## Tuning the volume per atom of SnSiO4 (Cmmm) by biaxial strain in the (010) plane

For SnSiO4 (Cmmm), the biaxial strain in the (010) plane that gives a volume per atom of 10.582 Å³, within 0.030 Å³, is sought with PW91 calculations in SIESTA 5.4.2. The search is limited to runs at -1.5, -0.75, 0, +0.75 and +1.5 %.

Run one: 0 %, with 10.420 Å³. So far the result is too low, and stretching a crystal usually gives it more volume. The search therefore moves to +0.75 %: 10.563 Å³. That is close enough to 10.582 Å³, within tolerance, so no further run is made.